## Search over biaxial strain in the (0001) plane for a given volume per atom of Al3P2N (P3m1)

The runs below seek the biaxial strain in the (0001) plane at which Al3P2N (P3m1) has a volume per atom of 16.437 Å³, within 0.080 Å³. All of them were carried out with r2SCAN in VASP. Because runs are possible only at -3, -1.5, 0, +1.5 and +3 %, any setting outside this list lies beyond what the data set can address.

A first calculation at +3 % returns 17.631 Å³. The value so far was too high, and since stretching a crystal usually gives it more volume, the search moved to 0 %, which gave 16.846 Å³. A linear estimate from the last two runs places the target near −1.6 %, so the next run is made at the nearest available setting, −1.5 %. It yields 16.460 Å³. This meets the target of 16.437 Å³ within the tolerance, and the search stopped after three runs in total.